### LiBiO3 (R-3c): determination of the pressure required for a specified minimum direct gap

The aim is to establish, by PBE0@PBE calculations in GPAW, the pressure at which the minimum direct gap of LiBiO3 (R-3c) equals 2.750 eV to within 0.020 eV. Before these calculations, all structures had been relaxed using r2SCAN. For this study, calculations are possible at 0, 2.5, 5 and 7.5 GPa and at no other setting.

At 0 GPa the result is 2.526 eV. Because the first setting was at the edge of the range and its value was too low, the remaining settings all lie in one direction. 2.5 GPa follows and returns 2.639 eV. On a linear estimate the target lies at roughly 5.0 GPa, so the next run was at 5 GPa. It gives 2.752 eV. That lies within tolerance, and no further runs are needed.